I wanted to find, among 11 films with (001) faces, one with an ionisation energy of 3.95 eV give or take 0.20 eV. Each candidate was calculated in turn with PBEsol in Quantum ESPRESSO. Here is the mean nearest-neighbour distance for each candidate, taken from earlier calculations:

```
candidate,crystal structure,film,mean nearest-neighbour distance (Å)
YN(001),rock salt,14.6 Å,2.362
GeO2(001),P4_12_12,7.2 Å,1.715
YNbO4(001),P2_1,15.8 Å,2.010
Si3GeO8(001),Immm,9.1 Å,1.754
CdSnO3(001),C2/m,7.0 Å,2.046
SiGeO4(001),P2_1,14.1 Å,1.647
ZnO(001),rock salt,6.4 Å,2.117
Co2GeSeS2(001),P2_1,16.6 Å,2.222
TiGeO4(001),I4_1/a,7.7 Å,1.815
Ba2HfO4(001),I4/mmm,20.0 Å,2.256
TaInO4(001),P2/c,5.2 Å,1.909
```

Among films with (001) faces, a larger mean nearest-neighbour distance has mostly gone with a lower ionisation energy in earlier results. I relied on that when picking candidates. First I calculated CdSnO3(001) and got 7.71 eV. With the value too high, the next candidate is YN(001), with a larger mean nearest-neighbour distance (2.362 Å). It yields 3.28 eV. A straight line through the last two results puts the target at a mean nearest-neighbour distance of about 2.314 Å. Of the candidates left, Ba2HfO4(001) comes nearest with 2.256 Å, and it gives 3.83 eV. Ba2HfO4(001) comes out at 3.83 eV, on target. In total I needed three runs.